At which biaxial strain in the (100) plane does the volume per atom of Mg2ZnHgO4 (P4/mmm) reach 11.189 Å³, within 0.005 Å³? This was determined with PBEsol calculations in Quantum ESPRESSO 7.5. At 0, +0.5, +1 and +1.5 %, and at no other setting, runs could be performed.

Starting at 0 %, the calculation yields 11.179 Å³. So far the result is too low, and stretching a crystal usually gives it more volume. The search therefore moves to +0.5 %, where the value is 11.205 Å³. Although 11.189 Å³ falls between the results for the neighbouring settings 0 % and +0.5 %, neither comes within the tolerance. Of the two, 0 % is closer, giving 11.179 Å³. Interpolating linearly between them places the target at about +0.19 %.